Which of the 16 crystals of four elements has an effective electron mass of 0.769 mₑ, within 0.030 mₑ? To answer this, candidates were calculated one after another with r2SCAN in the unnamed code. For reference, the previously calculated band gap of each candidate is given in the table.

| candidate | structure | band gap (eV) |
|---|---|---|
| Zr2GeSnO8 | I-42m | 3.19 |
| Al3Ga2InP6 | P3m1 | 1.50 |
| Ba3ZrTi2O9 | Amm2 | 2.55 |
| La2Ag2Si3O10 | I4/mmm | 1.39 |
| Sc2AsPO8 | I-4m2 | 5.04 |
| NbCu3Se3S | R3m | 1.57 |
| Zn3HgTeS3 | Cm | 0.43 |
| CdAg2SiTe4 | I-42m | 0.64 |
| Cu3AgSO | R3m | 1.37 |
| Ba3Nb2MnO9 | P-3m1 | 1.12 |
| Ca2AuBrO2 | R-3m | 3.25 |
| Mg2ZrTiO6 | P4/mmm | 1.33 |
| Zr2HfSiO8 | Pm | 3.38 |
| Mg3ZnC4N8 | R-3m | 2.98 |
| BaCa3Sb2O | I4mm | 1.13 |
| ZnCd4Te4Se | R3m | 0.88 |

For crystals of four elements, previous calculations indicate that those with a larger band gap mostly also have a larger effective electron mass, and the next candidate was chosen on this basis.

The first candidate, Mg2ZrTiO6, gave an effective electron mass of 0.328 mₑ. To raise the value, a candidate with a larger band gap was selected. Zr2GeSnO8, with 3.19 eV, gave 0.475 mₑ. Since the value was too low, Sc2AsPO8 was calculated next, its band gap of 5.04 eV being larger. The result was 0.903 mₑ. The result lies above the target. The next candidate, Zr2HfSiO8, has a smaller band gap (3.38 eV) and gave 0.758 mₑ. As the value lies within the tolerance, this is the crystal sought, found after four runs.